This search concerns BaNbAl2O6 (I-42m) and its lattice parameter a. The target is 5.23 Å, with a tolerance of 0.01 Å. The setting to vary is the pressure, and the runs use PBEsol in VASP 6.6.1. The available settings are limited to 0, 2, 4 and 6 GPa.

At 0 GPa, the first run gives 5.26 Å. The current value is too high. From physics, pressure usually shortens the lattice parameters. The search therefore moves to 4 GPa. This run gives 5.20 Å. A straight line through the two latest runs suggests about 2.0 GPa. The run is made at 2 GPa, the closest available setting. It gives 5.23 Å. This value is close enough to 5.23 Å. The search ends after three runs.